The target was a minimum direct gap of 8.7 eV, within 0.1 eV, for Si2N2O (Cmc2_1), to be reached by choosing the pressure. The calculations were done with GLLB-SC in GPAW 26.7.0. The crystal structures had been relaxed with PBEsol before these calculations. The calculations could be set up only at the following settings: 0, 5, 10 and 20 GPa.

The starting point was 0 GPa, where the value came out as 8.0 eV. Starting from an extreme setting gave a value that was too low. With every remaining setting on one side, 5 GPa was tried next, and the result was 8.5 eV. This moved toward the target without reaching it, so the search continued in the same direction to 20 GPa, which gave 9.2 eV. A straight line through the last two runs reached the target at about 9.3 GPa. The nearest available setting was 10 GPa, which gave 8.8 eV. That value was close enough to 8.7 eV, and the search stopped there, having taken four runs.